Locating the thickness of a film with (11-20) faces that yields a desired surface energy for CdGeN2 (P3m1)

The aim is a surface energy of 0.62 J/m² (tolerance 0.02 J/m²) for CdGeN2 (P3m1), to be reached by varying the thickness of a film with (11-20) faces. Calculations use PBEsol in VASP 6.6.1. The accessible settings are restricted to 4.9, 6.6, 8.2 and 9.8 Å.

The search begins at 4.9 Å, with a result of 0.92 J/m². The first run used a setting at one end of the available range and gave a value above the target, so only settings on one side remain. The next run, at 8.2 Å, gives 0.68 J/m². The step was too small, though correctly directed. The next run, at 9.8 Å, gives 0.61 J/m². This lies within the tolerance, and the search ends after three runs.